Here is a search problem. For InAgIN (I2_12_12_1), at which share of Ag replaced by Au does the lattice parameter b come to 13.061 Å within 0.010 Å? The runs use PBE+D3(BJ) in SIESTA. Keep in mind that results can be obtained for 0, 25, 50, 75 and 100 % only, so those are the settings we can check.

As a starting point we take 50 %, which gives 12.865 Å. The result falls short, and we do not yet know which way to move. Trying 25 % gives 12.768 Å. The direction was wrong, so the next setting is 75 %, on the other side. The result is 13.063 Å. This meets the target of 13.061 Å within the tolerance, which took three runs in all. To hit 13.061 Å exactly, interpolation between the runs suggests a setting of about 74.7 %.